### Finding a crystal with a wanted formation energy among crystals that contain zirconium

Which of these 13 crystals that contain zirconium reaches a formation energy of -2.7621 eV/atom, to within 0.1000 eV/atom? To find out, we run PBE calculations in VASP, one crystal after another.

Here is the mean nearest-neighbour distance for each candidate, as found in earlier calculations.

| candidate | structure | mean nearest-neighbour distance (Å) |
|---|---|---|
| ZrPtSi2 | Pmma | 2.5742 |
| SrZr2PbO6 | Cm | 2.1361 |
| Zr2Hf2H7O | Pm | 2.0741 |
| Zr3SiGe2N8 | C2 | 1.8672 |
| ZrMnAlCo | F-43m | 2.6347 |
| BaZrAl4Ge4 | P2/m | 2.6313 |
| SrCaZr2O6 | I-42m | 2.1909 |
| Zr4BiSb3O14 | R-3m | 2.1577 |
| ZrHfSnO6 | P3m1 | 2.2006 |
| Zr2TiGeO8 | P-4m2 | 1.9773 |
| SrZr2PbO6 | Amm2 | 2.1422 |
| ZrNb2Mo3N6 | P3m1 | 2.1808 |
| ZrRu | CsCl type | 2.8316 |

In earlier results for crystals that contain zirconium, the formation energy was mostly higher where the mean nearest-neighbour distance was larger. We use that to pick the next candidate.

1. Our first calculation is for BaZrAl4Ge4, with a result of -0.2392 eV/atom.
2. Too high, so we pick a candidate with a smaller mean nearest-neighbour distance. Zr2TiGeO8 has 1.9773 Å and gives -2.7043 eV/atom.

This crystal meets the target within the tolerance. The search took two runs in total.